### Selecting one of the crystals of space group R-3m by its bulk modulus

Which of 10 crystals of space group R-3m has a bulk modulus of 107.51 GPa, within 6.00 GPa? The bulk modulus is calculated for one candidate at a time with PBE in VASP 6.6.1. The candidates and their mean nearest-neighbour distances from earlier calculations are listed in the table.

```
candidate,mean nearest-neighbour distance (Å)
SiC,1.7620
CsRbCl2,3.4133
BaPbF4,2.6153
Hf2Si,2.6045
Sn2SeS,2.9580
SnPbTe2,3.2285
ZrTaSi2,2.6111
LiPO2,2.1291
Si5GeN8,1.8277
FeO,2.1452
```

The candidates are crystals of space group R-3m. In earlier results for such crystals, a larger mean nearest-neighbour distance mostly went with a lower bulk modulus. This rule guides the search.

The first calculation, for FeO, gives 179.51 GPa. The result is above the target, so a crystal with a larger mean nearest-neighbour distance comes next. This is BaPbF4, with 2.6153 Å. Its result is 60.17 GPa. A linear estimate from the last two results gives a mean nearest-neighbour distance of about 2.4288 Å. The nearest remaining candidate is Hf2Si, with 2.6045 Å. Its result is 106.98 GPa. This is the crystal that was sought. The search ends.